At which biaxial strain in its plane does the mean nearest-neighbour distance of TaSnS4 (single layer) reach 2.510 Å, within 0.001 Å? Calculations with PBE in GPAW 26.7.0 answer this. The settings available for runs are -1.2, 0, +1.2 and +2.4 %, and no others.

First run: at 0 %, the value is 2.500 Å.

The current value is too low. The next setting follows from physics, because stretching a crystal usually moves its atoms apart. We choose +2.4 %. It yields 2.510 Å.

The tolerance is met, so the search ends. It took two runs in total.